Finding the biaxial strain in the (001) plane that gives ZrHf4N5 (I4/m) the wanted strain normal to the plane

In this exercise, the biaxial strain in the (001) plane is varied until the strain normal to the plane of ZrHf4N5 (I4/m) lies within 0.06 % of 0.54 %. The strain normal to the plane is calculated with PBEsol in VASP. Keep in mind that calculations are possible at -1.6, -0.8, +0.8 and +1.6 % only.

Starting at −0.8 %, the result is 0.28 %. So far the result is too low, and it is known that a crystal that is stretched in a plane usually gets thinner across it. The search therefore continues with −1.6 % and obtains 0.56 %. That is close enough to 0.54 % to lie within the tolerance, so the search stops after two runs.